Calculations with PET-OMat-S in UPET serve to establish the biaxial strain in the (0001) plane at which ZrMn2Ru4Mo (R-3m) attains a strain normal to the plane of -0.64 %, within 0.10 %. The available runs are restricted to the settings -1.5, -0.75, +0.75 and +1.5 %.

The search starts at +1.5 %, where the result is -1.19 %. As the current value is too low and a crystal that is stretched in a plane usually gets thinner across it, the search moves to +0.75 %. The result there is -0.61 %.

This lies within the tolerance, and the search is complete after two runs. The setting for exactly -0.64 %, interpolated between the runs, is about +0.789 %.